Using WC in SIESTA 5.4.2, we calculate the elastic constant C11 of 10 crystals of three elements one by one until a value of 138.93 GPa, within 9.00 GPa, is found.

Earlier calculations provide the mean nearest-neighbour distance of each candidate, listed as follows.

| candidate | structure | mean nearest-neighbour distance (Å) |
|---|---|---|
| Al2NiRu | P4/mmm | 2.539 |
| HfGeO4 | I-4m2 | 1.951 |
| AlGa2As3 | I-4m2 | 2.466 |
| BaAgBi | P6_3/mmc | 3.123 |
| Ba3AgN | P6_3/mmc | 2.865 |
| GaCuTe2 | I-42d | 2.594 |
| MgZn2Se3 | I-4m2 | 2.489 |
| MgGeN2 | R3m | 1.894 |
| CaMg2As2 | P-3m1 | 2.736 |
| AlGaBi2 | P3m1 | 2.760 |

Among crystals of three elements, a larger mean nearest-neighbour distance mostly goes with a lower elastic constant C11, according to earlier results. The search uses this trend.

HfGeO4 is calculated first and gives an elastic constant C11 of 314.46 GPa. To lower the result, we select GaCuTe2, with a larger mean nearest-neighbour distance of 2.594 Å. Its value is 76.58 GPa. The linear estimate from the last two results places the target near a mean nearest-neighbour distance of 2.425 Å. The closest remaining candidate is AlGa2As3, at 2.466 Å, which yields 133.35 GPa. This matches the target of 138.93 GPa, so the search ends with this crystal.